The goal is a strain normal to the plane of 2.9 % for AgHgPd2 (C2/m), within 0.2 %. We look for the biaxial strain in the (010) plane that gives it. The runs use MACE-MPA-0 in MACE 0.3.16. The catch is that runs exist for -2, -1, +1 and +2 % and for nothing in between.

We start at +2 %. The result is −2.1 %. The value came out too low. What we know is that a crystal that is stretched in a plane usually gets thinner across it. So −1 % is the sensible next step. It gives 1.3 %.

Draw a straight line through the last two runs. It hits the target at about −2.4 %. The nearest setting we can use is −2 %, and it gives 2.9 %. The target of 2.9 % is met. The setting is −2 %, with 2.9 %.